**Finding the biaxial strain in the (100) plane at which Sc2TeS2 (Immm) reaches a target volume per atom**

We determine at what biaxial strain in the (100) plane the volume per atom of Sc2TeS2 (Immm) comes to 26.01 Å³ within a tolerance of 0.10 Å³. The calculations are carried out with r2SCAN in VASP. Within the present set of calculations, the setting can take only the values 0, +1.5, +3 and +4.5 %, and values in between are not accessible.

The search opens with a run at +1.5 %, which gives 25.80 Å³.

As the current result is too low and stretching a crystal usually gives it more volume, the search continues on the side this indicates, with +3 %. That run gives 26.38 Å³.

No available setting meets the tolerance. The target of 26.01 Å³ lies between the results for the neighbouring settings +1.5 % and +3 %, but neither comes close enough. The closer of the two is +1.5 %, with 25.80 Å³, and a straight line between the two results reaches the target at about +2.0 %.